This example asks at which biaxial strain in the (001) plane the volume per atom of Ga4As3P (Cm) equals 21.16 Å³, to within 0.04 Å³. We answer it by calculations in VASP 6.6.1 with PBEsol. Calculations are available only at the following settings: -3, -2, -1 and 0 %.

At -2 %, the first calculation gives 21.42 Å³. The value so far is too high. Since stretching a crystal usually gives it more volume, the next setting should lie on the side this indicates, so we try -3 %. It gives 21.13 Å³. With this, the target of 21.16 Å³ is met within the tolerance, and the search is complete.